Here 11 crystals that contain tellurium are checked one at a time for an effective electron mass of 0.29 mₑ, to within 0.02 mₑ, using r2SCAN+rVV10 in VASP. The geometries used here had been relaxed with rev-vdW-DF2 first. Here is the band gap of each candidate, from earlier calculations.

| candidate | band gap (eV) |
|---|---|
| Ge3TeSeS (P3m1) | 0.59 |
| Ge2Bi2Te4S (R3m) | 0.63 |
| Ge2Bi3SbTe8 (Pm) | 0.55 |
| W2Mo2TeSe7 (P3m1) | 0.72 |
| Ge3SnTe2Se2 (Pm) | 0.39 |
| SnBiSbTe4 (P2_1/m) | 0.39 |
| Pb4TeSe2S (Pm) | 0.34 |
| Y2Ge2Te5 (P-3m1) | 0.98 |
| GeBiSbTe4 (Cm) | 0.32 |
| Ge2Sb2Te4S (R3m) | 0.43 |
| W4Te5Se3 (P3m1) | 0.73 |

Earlier results for crystals that contain tellurium show that those with a larger band gap mostly have a larger effective electron mass. We use this to choose the next candidate. We start with SnBiSbTe4 and get 0.13 mₑ. The result is too low. We move to Ge3TeSeS, whose band gap is larger at 0.59 eV, and get 0.28 mₑ. At 0.28 mₑ, Ge3TeSeS meets the target.